A target estimated Vickers hardness among crystals of space group Pm

The task is to find, among 9 crystals of space group Pm, a crystal with an estimated Vickers hardness of 9.3 GPa, to within 0.6 GPa, calculating one candidate at a time with PBEsol in the unnamed plane-wave code.

The earlier calculations give us the volume per atom of every candidate, as the table shows:

```
candidate,volume per atom (Å³)
Si2SnN4,12.0
Al3Ga2InSb6,29.8
AlGaSbP,24.3
Si7GeC8,10.5
Si7Sn,21.5
SiGeSn4N8,14.7
GaIn3AsP3,24.7
Al5B3N8,8.7
SiGe3Sn2N8,13.2
```

What guides the choice is a trend in earlier results for crystals of space group Pm: where the volume per atom is larger, the estimated Vickers hardness is mostly lower.

First up is SiGeSn4N8, which gives 6.4 GPa. The value is too low. The next choice is therefore SiGe3Sn2N8, which has a smaller volume per atom of 13.2 Å³, and its result is 8.9 GPa. That matches the target of 9.3 GPa, so this is the crystal the search was after.